At which strain along [0001] under uniaxial stress does the uniaxial stress of InSb (wurtzite) come to 2.02 GPa, to within 0.20 GPa? We answer this question with SCAN calculations in VASP 6.6.1. Only the settings -2.4, -1.2, +1.2 and +2.4 % may be used for runs. Intermediate values are not accessible.

A first calculation at -2.4 % gives a value of -2.03 GPa. We know from physics that more stretching needs more tensile stress. With the present value too low, the appropriate next setting is -1.2 %, and the calculation there gives -1.08 GPa.

A straight line through the last two runs reaches the target at about +2.7 %. The nearest available setting is +2.4 %, which gives 2.02 GPa. This value is close enough to 2.02 GPa, and the search is complete after three runs.